ZrMoS4 (single layer): choice of biaxial strain in its plane for a target mean nearest-neighbour distance

PET-OMat-S calculations in UPET 0.3.1 are used to find the biaxial strain in its plane that gives ZrMoS4 (single layer) a mean nearest-neighbour distance of 2.4547 Å. A result within 0.0010 Å counts as a match. Runs are available only at 0, +1.2, +2.4 and +3.6 %.

The first run, at +1.2 %, gives 2.4637 Å.
The value so far is too high. It is known that stretching a crystal usually moves its atoms apart. The next setting is therefore 0 %. It gives 2.4552 Å.
The search ends here, after two runs. The result is within the tolerance.